Screening elemental crystals for a given shear modulus

Sought: a crystal among 10 elemental crystals with a shear modulus of 36.58 GPa, to within 1.00 GPa. Calculations use PBE+D3 in CP2K 2026.2, one candidate after another. Earlier calculations supply the mean nearest-neighbour distance for all candidates, which are listed here.

```
candidate  structure  mean nearest-neighbour distance (Å)
Cu               fcc                                 2.53
Ge           diamond                                 2.49
Te            P3_121                                 2.95
In            I4/mmm                                 3.33
Se            P3_121                                 2.45
As             Pm-3m                                 2.72
Al               fcc                                 2.83
As              C2/m                                 2.72
Te            P4/mmm                                 3.16
Sn            I4/mmm                                 3.35
```

Among elemental crystals, a larger mean nearest-neighbour distance mostly goes with a lower shear modulus, according to earlier results. The choice of candidate follows this.

1. The first candidate is Te (P3_121), and its shear modulus comes out as 20.81 GPa.
2. That lies below the target. Choosing a smaller mean nearest-neighbour distance leads to As (Pm-3m), at 2.72 Å, which gives 41.91 GPa.
3. A linear estimate puts the target near a mean nearest-neighbour distance of 2.78 Å, so Al, the nearest remaining at 2.83 Å, comes next. The result is 36.61 GPa.

This crystal meets the target within the tolerance, which ends the search.